### AgPt (WC type): strain along [0001] under uniaxial stress needed for a given density

Target: density of 15.246 g/cm³ for AgPt (WC type), within 0.009 g/cm³. Setting to vary: strain along [0001] under uniaxial stress. Calculations with PET-OMat-S in UPET. Settings are limited to 0, +0.75, +1.5 and +2.25 %. Other values cannot be run.

Started at +2.25 %. Result: 15.132 g/cm³. So far the value is too low. We know that stretching a crystal usually lowers its density. That points to +0.75 %, which gives 15.250 g/cm³. Close enough to 15.246 g/cm³. Search done after two runs.